Calculations with PET-OMAD-S in UPET 0.3.1 were used to find the share of Ge replaced by Si at which KNaGeAs2 (C2) attains a lattice parameter a of 9.346 Å, within 0.008 Å. Calculations can be performed only at the following settings: 0, 25, 50, 75 and 100 %.

The calculation at 25 %, the first of the series, gave 9.286 Å. As the value was too low and the direction of change was not yet known, a second run was made at 50 %. It gave 9.234 Å. As the value moved away from the target, the next run was placed at 0 %, on the other side. It gave 9.345 Å. This result is within the tolerance, so the search was concluded.